## Searching films that contain lithium for a chosen electron affinity

Among 13 films that contain lithium, one with an electron affinity of 4.30 eV is sought. The tolerance is 0.10 eV. Calculations run one by one with VASP 6.6.1 and PBEsol.

Earlier calculations give the band gap of each candidate. The table lists these values.

```
candidate,crystal structure,film,band gap (eV)
Li2GePbS4(100),I-42m,6.5 Å,2.09
LiAuF6(10-10),R-3,5.8 Å,0.72
RbLiF2(001),C2/c,11.6 Å,5.25
Li2GeO3(100),Cmc2_1,4.8 Å,3.70
LiAgF2(10-10),R-3m,4.3 Å,0.54
LiZn2CuP2(110),–,"8 Å, Cu at the surface",0.60
RbLiS(100),P4/nmm,10.9 Å,2.28
NaLiH4N2(010),Fdd2,6.3 Å,2.25
Li2SnO3(100),Cmc2_1,15.1 Å,2.21
NaLi5P2(11-20),P3m1,10.8 Å,1.14
LiI(001),–,"15 Å, Li at the surface",4.24
LiYO2(010),P2_1/c,15.2 Å,3.06
Li3Bi(0001),P6_3/mmc,12.7 Å,0.67
```

Earlier results for films that contain lithium show a trend. Those with a larger band gap mostly have a smaller electron affinity. This guides the choice of candidate.

The calculation for RbLiF2(001) comes first. Its electron affinity is 0.81 eV. This is below the target. The next candidate should have a smaller band gap. The choice is RbLiS(100) (2.28 eV), which gives 1.65 eV. A result that is too low calls for a smaller band gap. The candidate LiAgF2(10-10) has 0.54 eV. It yields 4.34 eV. This crystal is the one that was looked for.